Aim: a crystal among 15 crystals of space group R3m that contain sulfur with a minimum direct gap of 1.46 eV, within 0.08 eV. Method: r2SCAN in VASP 6.6.1, one candidate at a time. Known values of the formation energy, from earlier calculations, for each candidate:

| candidate | formation energy (eV/atom) |
|---|---|
| Zn3CdSe3S | -0.83 |
| Sc4ZnAs4S | -1.05 |
| CuSiBiS | -0.09 |
| ZnAlPS | -0.88 |
| VCu3SeS3 | -0.70 |
| MgZn4SeS4 | -1.08 |
| Zn3Cd2Se4S | -0.80 |
| Mg5Se2S3 | -1.57 |
| CuSiSbS | -0.21 |
| Mg2Zn2SeS3 | -1.27 |
| CuSiPS | -0.43 |
| CdZnS2 | -0.85 |
| CuSiAsS | -0.37 |
| Cd4Te2SeS | -0.63 |
| ZnBeTeS | -0.59 |

Earlier results for crystals of space group R3m that contain sulfur show that those with a higher formation energy mostly have a smaller minimum direct gap. I use this to guide the choice of the next candidate.

The first candidate is ZnAlPS, which gives 2.62 eV. The last value is too high. I continue with CuSiAsS, whose formation energy of -0.37 eV/atom is higher, and get 0.63 eV. I estimate with a straight line through the last two results that the target lies at a formation energy of about -0.58 eV/atom. The nearest remaining candidate, ZnBeTeS (-0.59 eV/atom), gives 1.43 eV. The target of 1.46 eV is met by ZnBeTeS, with 1.43 eV. This concludes the search after three runs.